Which strain along [11-20] under uniaxial stress gives W2TeSe3 (P3m1) the wanted volume per atom

The question is at which strain along [11-20] under uniaxial stress the volume per atom of W2TeSe3 (P3m1) reaches 21.31 Å³, within 0.02 Å³. I answered it with rev-vdW-DF2 calculations in VASP 6.6.1. We can only run the calculations at -3, -2, -1 and 0 %.

Run one, at 0 %: 21.74 Å³. The value so far is too high. Since stretching a crystal usually gives it more volume, the next run was -1 %, which gave 21.60 Å³. A linear estimate through the last two runs gives about -3.1 %. -3 % is the nearest setting there, with 21.31 Å³. This lies within the tolerance of the target, which ends the search.

Below is each run mentioned so far, in the sequence in which it was carried out.

| strain (%) | volume per atom (Å³) |
|---|---|
| 0 | 21.74 |
| -1 | 21.60 |
| -3 | 21.31 |